Question: for which biaxial strain in the (001) plane is the volume per atom of NdAlGe (I4_1md) equal to 21.417 Å³, within 0.050 Å³? I settle it with calculations at the LDA level in VASP. Runs are only possible at -1.2, 0, +1.2 and +2.4 %.

At 0 % I obtain 21.116 Å³.

+1.2 % is the next setting I try, because the value is too low and stretching a crystal usually gives it more volume. It yields 21.447 Å³.

This satisfies the tolerance, so no further run is needed.

Interpolation between the runs places exactly 21.417 Å³ near +1.09 %.